This search looks for the biaxial strain in the (010) plane that gives Si3Sn3N8 (Pm) a density of 5.05 g/cm³, within 0.01 g/cm³. Each run is a calculation with PBEsol in VASP. The calculations could be run only at -1.2, 0, +1.2 and +2.4 %.

At 0 %, the first calculation yields 4.95 g/cm³. So far the value is too low. Physics tells us that stretching a crystal usually lowers its density. That points the search toward -1.2 %. The run there gives 5.05 g/cm³. This result is close enough to the target of 5.05 g/cm³. The search is over after two runs.